## What share of S replaced by Se brings the band gap of HfS2 (single layer) to a target value

Which share of S replaced by Se brings the band gap of HfS2 (single layer) to 1.110 eV, give or take 0.030 eV? The calculations below, done with PBE in GPAW, settle it. Settings other than 0, 12.5, 62.5, 75 and 100 % could not be run, so only those values are covered.

First try: 100 %, which gives 0.625 eV. With the first run at the end of the range already too low, the search could only move one way. Running 75 % gave 0.670 eV. That moved the right way but not far enough, so the next run is at 62.5 %, further on. It gives 0.681 eV. Since the change was in the right direction but too small, 12.5 % comes next, with 1.118 eV. With that, the target is met within tolerance and no further runs are needed.